**Searching crystals of space group C2/m for a target Fermi velocity**

The task is to find which of 11 crystals of space group C2/m has a Fermi velocity of 12.7 ×10⁵ m/s, to within 0.4 ×10⁵ m/s. We work through the candidates one by one. The calculations use PBE in GPAW 26.7.0.

Earlier calculations give the volume per atom for each candidate. They are listed in the table below.

| candidate | volume per atom (Å³) |
|---|---|
| InSn | 27.91 |
| Al3Ga | 17.01 |
| Al3Ag | 16.89 |
| CoCu2Ag | 13.32 |
| MnFeNi2 | 11.26 |
| CoPt | 13.54 |
| InCuTe2 | 25.23 |
| GaIn | 23.59 |
| Al3Pt | 15.65 |
| RhRu | 13.93 |
| V2H | 9.69 |

Earlier results for crystals of space group C2/m show a trend. Those with a larger volume per atom mostly have a higher Fermi velocity. I used this to choose the next candidate. For Al3Pt, the first candidate, we get 7.9 ×10⁵ m/s. This is too low. So we pick a crystal with a larger volume per atom: GaIn, with 23.59 Å³. It gives 13.5 ×10⁵ m/s. Since the result is too high, we look for a smaller volume per atom. Al3Ga has 17.01 Å³. Its result is 12.5 ×10⁵ m/s. The value is close enough to 12.7 ×10⁵ m/s. This crystal is the answer.